### Volume per atom screening across crystals of space group C2/m

This section searches 8 crystals of space group C2/m for one with a volume per atom of 27.515 Å³ to within 0.700 Å³, calculating the volume per atom of each candidate in turn with PET-MAD-S 1.6 in UPET.

Each candidate is listed with its mean atomic mass, which is already known.

```
candidate,mean atomic mass (u)
Ti3TaZn2Si2,63.94
W2SiGeO8,49.70
AlGaO3,28.94
SnBiSbTe4,137.12
Sr4TaAlO8,49.03
Sc5AlN6,27.98
Ti2NbAl9,35.96
TiO2,26.62
```

The selection uses a trend seen in earlier results for crystals of space group C2/m: a higher mean atomic mass mostly comes with a larger volume per atom.

First, Sc5AlN6 is calculated, giving 10.804 Å³. The value is below the target. The next candidate, Ti3TaZn2Si2, has a higher mean atomic mass (63.94 u) and gives 14.906 Å³. Too low. Moving to a higher mean atomic mass, SnBiSbTe4 (137.12 u) is calculated next and gives 32.390 Å³. Search ended without a match. From the results obtained and the search rule, the wanted crystal should have a mean atomic mass between 63.94 u and 137.12 u. No untried candidate falls in this interval. Closest result: SnBiSbTe4, with 32.390 Å³.